Here it is shown how one of 13 crystals of space group P-4m2 can be found with a minimum direct gap within 0.10 eV of 1.54 eV. Each calculation is made with r2SCAN+D4 in VASP and covers a single candidate. The mean atomic mass of each candidate is already known and is listed in the following table.

```
candidate,mean atomic mass (u)
Ga2PN,46.11
In2AsP,83.88
AgInTe2,119.47
ZnHgS2,82.52
MgHgS2,72.25
MgCl2,31.74
GaBP2,35.62
CdHgS2,94.28
GaBAs2,57.59
GaBN2,27.14
MgCdTe2,97.98
Zn2TeSe,84.33
AlInAs2,72.91
```

The choice of candidates can be guided by earlier results for crystals of space group P-4m2. In those, the minimum direct gap was mostly smaller when the mean atomic mass was higher.

A value of 0.59 eV is obtained for In2AsP, the first candidate. A lower mean atomic mass should bring the value up, so MgHgS2 is chosen, with 72.25 u. Its result is 1.54 eV. The crystal that was sought has thus been found.